Search for the strain along [11-20] under uniaxial stress that brings the band gap of InSe (P-6m2) to 1.471 eV, within 0.020 eV, using G0W0@HSE06 calculations in VASP. All crystal structures had first been relaxed with HSE06+D3. Possible settings for the runs: 0, +1.2, +2.4 and +3.6 % only.

Run 1, at 0 %, gives 1.570 eV. An end setting was used first and its value is too high. Only one side is left to search, and +1.2 % comes next, with 1.468 eV. This is close enough to 1.471 eV, so the search ends here, after two runs. By interpolation between the runs, the setting for exactly 1.471 eV is about +1.16 %.